Search over the biaxial strain in its plane for a target film height of BiSbTe3 (single layer)

For BiSbTe3 (single layer), the biaxial strain in its plane giving a film height of 7.29 Å (within 0.01 Å) is determined by a series of LDA runs in Quantum ESPRESSO. No settings other than 0, +0.8, +1.6 and +3.2 % were considered in the runs.

At 0 %, the first run yields 7.42 Å. The first run was made at the extreme setting and gave a value that is too high, so only settings on one side remain. The next run, at +1.6 %, gives 7.29 Å. This result lies within the tolerance, so no further runs are made.